We want to find the biaxial strain in the (100) plane at which Cs2Li2SiO4 (P-1) has a minimum direct gap of 4.05 eV, allowing 0.02 eV either way. Each run is a calculation with PBE in VASP. Runs are available at -3.6, -2.4, -1.2 and 0 % and at no other settings.

Our starting point is 0 %, which gives 3.93 eV.

The value from the first run, made at the end of the range, is too low. The remaining settings all lie on one side, so -1.2 % comes next. It yields 4.05 eV.

This result is close enough to the target, so the search stops after two runs.